The target is a density of 6.265 g/cm³ for KLaSn2O6 (P4/mmm), within 0.006 g/cm³. The setting to vary is the strain along [001] under uniaxial stress. Each run uses PBEsol in Quantum ESPRESSO 7.5. Only the following settings can be computed: -2, -1, 0, +1 and +2 %.

The first run is at 0 %. It gives 6.326 g/cm³. The value so far is too high. We know that stretching a crystal usually lowers its density. The next setting is therefore +2 %. It gives 6.262 g/cm³. This is within the tolerance. The search ends.